Among 8 films with (11-20) faces, we look for one that reaches an electron affinity of 3.47 eV, within 0.07 eV, calculating each candidate with HSE06 in VASP. PBE provides the relaxed crystal structures that these calculations start from.

We know the band gap of each candidate from earlier calculations, and the table shows these values.

| candidate | crystal structure | film | band gap (eV) |
|---|---|---|---|
| Al4AsP3(11-20) | R3m | 3.9 Å | 2.95 |
| AlInP2(11-20) | R3m | 8.1 Å | 2.18 |
| AlGaSbP(11-20) | P3m1 | 4.1 Å | 2.29 |
| Al2AsP(11-20) | P3m1 | 7.9 Å | 2.51 |
| Li2ICl(11-20) | R-3m | 8.0 Å | 4.89 |
| ZnSe(11-20) | wurtzite | 10.1 Å | 2.97 |
| Na3ICl2(11-20) | P-3m1 | 8.5 Å | 4.37 |
| GaAlSb2(11-20) | R3m | 8.8 Å | 1.32 |

Earlier results for films with (11-20) faces guide the search. In these crystals, the electron affinity is mostly smaller when the band gap is larger.

Starting with Al2AsP(11-20), we find an electron affinity of 3.61 eV. The result lies above the target. We therefore turn to Al4AsP3(11-20), whose band gap of 2.95 eV is larger, and obtain 3.48 eV. That matches the target of 3.47 eV, and the search stops after two runs.